### The mean nearest-neighbour distance of Ti3Nb3Al2C4 (P-3m1) as a function of biaxial strain in the (0001) plane

At what biaxial strain in the (0001) plane does the mean nearest-neighbour distance of Ti3Nb3Al2C4 (P-3m1) reach 2.261 Å within 0.001 Å? Runs with PBEsol in VASP 6.6.1 settle this. Calculations are available only at 0, +1, +2 and +3 %, so the answer must be chosen from these settings.

In the first run, at 0 %, the value obtained is 2.248 Å.

It is known that stretching a crystal usually moves its atoms apart. The present value is too low, so the search moves to +2 % and obtains 2.261 Å.

This agrees with the target of 2.261 Å within the tolerance, so the search ends after two runs.